Searching crystals that contain sulfur for a target elastic constant C11

Which of the 9 crystals that contain sulfur reaches an elastic constant C11 of 132.17 GPa, within 3.00 GPa, follows from calculations with PBEsol in the unnamed plane-wave code, run for one candidate at a time.

For each candidate, the volume per atom is already known from earlier calculations:

| candidate | structure | volume per atom (Å³) |
|---|---|---|
| Zn3TeS2 | P3m1 | 21.96 |
| Ge2SeS | P4/mmm | 20.31 |
| BaTaS3 | P6_3/mmc | 22.44 |
| AlGaS3 | R-3 | 17.51 |
| NaGaSnS4 | I-4 | 25.47 |
| ZnCd5Se3S3 | P3m1 | 25.39 |
| SnS | rock salt | 23.64 |
| Cd2HgS3 | P3m1 | 24.91 |
| MgCu2SiS4 | I-42m | 18.25 |

Among crystals that contain sulfur, a larger volume per atom mostly goes with a lower elastic constant C11, according to earlier results. The search uses this to choose candidates.

The first candidate is BaTaS3. Its elastic constant C11 is 91.50 GPa. Too low. A candidate with a smaller volume per atom follows, namely Ge2SeS at 20.31 Å³, and yields 133.29 GPa. With this match, the search concludes after two runs.